We have 13 crystals of space group P6_3mc and want the one with a maximum zone-centre phonon frequency without LO shift of 378.73 cm⁻¹, allowing 20.00 cm⁻¹. The maximum zone-centre phonon frequency without LO shift is calculated with PBEsol in GPAW for one candidate at a time. Earlier calculations give the volume per atom of each candidate, listed in the table below.

```
candidate  volume per atom (Å³)
Mg2SeS                   24.296
Li6ZnS4                  15.978
AlInCO                   12.296
VBC2                      8.783
TiGeC2                   12.546
ZnS                      19.199
TiSiC2                   11.591
MgZnSe2                  24.240
TaBC2                    10.285
NbBC2                    10.044
TiSiO4                   20.769
LiMgSb                   23.568
KSnP                     28.703
```

To choose the next candidate, we use a trend seen in earlier results for crystals of space group P6_3mc: those with a larger volume per atom mostly have a lower maximum zone-centre phonon frequency without LO shift.

We start with TiGeC2. Its maximum zone-centre phonon frequency without LO shift is 754.24 cm⁻¹.

That is too high, so the next candidate should have a larger volume per atom: TiSiO4, with 20.769 Å³. It gives 1130.45 cm⁻¹.

Unexpectedly, TiSiO4 lands further from the target than before. The volume per atom alone does not decide the result. We keep searching. Since we are above the target, we move to a larger volume per atom and try KSnP, with a volume per atom of 28.703 Å³. This gives 311.39 cm⁻¹.

Since we are below the target, we move to a smaller volume per atom and try Mg2SeS, with a volume per atom of 24.296 Å³. This gives 383.20 cm⁻¹.

We are within the tolerance now, so the search stops here with this crystal after four runs.